Among 10 crystals that contain germanium, which has an effective electron mass of 0.60 mₑ, within 0.02 mₑ? We calculate the effective electron mass for one candidate after another with PBEsol in VASP 6.6.1.

For each candidate, the minimum direct gap from earlier calculations is:

| candidate | minimum direct gap (eV) |
|---|---|
| SiGe3O8 (Immm) | 2.26 |
| Zr2GeSnO8 (I-4) | 3.57 |
| Ge5SnN8 (R-3m) | 1.32 |
| Ba3HfGeO7 (I4mm) | 2.81 |
| Si13Ge (R3m) | 1.35 |
| Hf3Ge3N8 (P-6) | 1.58 |
| ZrSi4GeO12 (C2) | 4.83 |
| Sr2GeTe3 (P-3m1) | 0.94 |
| GeO2 (P3_121) | 3.42 |
| ScGe3H3O6 (R3m) | 2.16 |

Earlier results for crystals that contain germanium show that those with a larger minimum direct gap mostly have a larger effective electron mass. This guides the choice of the next candidate.

Start with GeO2. The result is 0.40 mₑ. This is too low, so a crystal with a larger minimum direct gap is tried next: ZrSi4GeO12, whose minimum direct gap is 4.83 eV. It gives 0.63 mₑ. This result is too high. A crystal with a smaller minimum direct gap is tried next. That is Zr2GeSnO8, with a minimum direct gap of 3.57 eV. It gives 0.60 mₑ. The search therefore ends with this crystal.